For SrTiO3 (R3m), the biaxial strain in the (11-20) plane is sought at which the volume per atom equals 12.189 Å³ to within 0.020 Å³. The runs use PET-OMat-S+D3(BJ) in UPET. Calculations can be done at 0, +0.75, +1.5 and +2.25 % and at no other setting.

Starting at +1.5 %, the result is 12.309 Å³. It is known that stretching a crystal usually gives it more volume. With the current value too high, the search continues at 0 %, which yields 12.043 Å³. A straight line through the two latest results crosses the target near +0.82 %. The closest available setting is +0.75 %, and it yields 12.176 Å³. With this value the target of 12.189 Å³ is met, and no further run is needed.